At which strain along [001] under uniaxial stress does the density of ZrN (rock salt) reach 7.258 g/cm³, within 0.008 g/cm³? This question is answered by calculations with PBEsol in Quantum ESPRESSO. Each run must use one of the following settings: 0, +1, +2 and +3 %.

At 0 %, the calculation yields 7.412 g/cm³. The value obtained so far is too high. Since stretching a crystal usually lowers its density, the next run uses +1 %, which gives 7.363 g/cm³.

A linear estimate from the last two runs places the target near +3.1 %. We therefore run at +3 %, the closest setting available, and obtain 7.262 g/cm³. With this value the target of 7.258 g/cm³ is met within the tolerance, and the search is finished.